The question addressed was at what thickness of a film with (10-10) faces the mean nearest-neighbour distance of BN (wurtzite) would be 1.5289 Å, with a tolerance of 0.0030 Å. It was answered by a series of PBE calculations in Quantum ESPRESSO 7.5. No settings other than 6.6, 11.1, 15.5 and 19.9 Å could be used for the runs.

The first run, at 6.6 Å, gave 1.4232 Å. Since the first run already lay at an end of the range and fell below the target, the remaining choices lay on a single side. The search moved to 11.1 Å, where the result was 1.5149 Å. Since the last step had not gone far enough, the next run was made beyond it, at 15.5 Å, yielding 1.5298 Å. This value satisfied the tolerance set for the target, and the search finished after three runs in total.